# Selecting from crystals of space group Pnma by band gap

The question here is which of 10 crystals of space group Pnma has a band gap of 1.6 eV, within 0.3 eV. The band gap was calculated with HSEsol in VASP, for one candidate at a time. The crystal structures used here had been relaxed beforehand with PBEsol.

The table below lists the mean atomic mass of each candidate, which is already known.

| candidate | mean atomic mass (u) |
|---|---|
| LiMgPO4 | 18.03 |
| HfPdSi | 104.33 |
| AlInTe2 | 99.25 |
| MnAs | 64.93 |
| BaH2 | 46.45 |
| LaScO3 | 46.37 |
| RbLiO | 36.14 |
| TiO2 | 26.62 |
| YScO3 | 36.37 |
| Sr2Si | 67.78 |

Among crystals of space group Pnma, a higher mean atomic mass mostly goes with a smaller band gap, according to earlier results. This guides which candidate to try next.

A first calculation for TiO2 gives 4.7 eV. The value lies above the target. A crystal with a higher mean atomic mass is therefore next: MnAs, whose mean atomic mass is 64.93 u. It gives 0.0 eV. From the last two results, a straight line suggests a mean atomic mass of about 51.89 u. The nearest candidate still available is BaH2, with 46.45 u, and its result is 3.5 eV. The search did not yield a suitable crystal for the target of 1.6 eV. Based on the values obtained and the rule used to choose candidates, such a crystal should have a mean atomic mass between 46.45 u and 64.93 u. There is no untried candidate in this range. The nearest value was that of MnAs, 0.0 eV.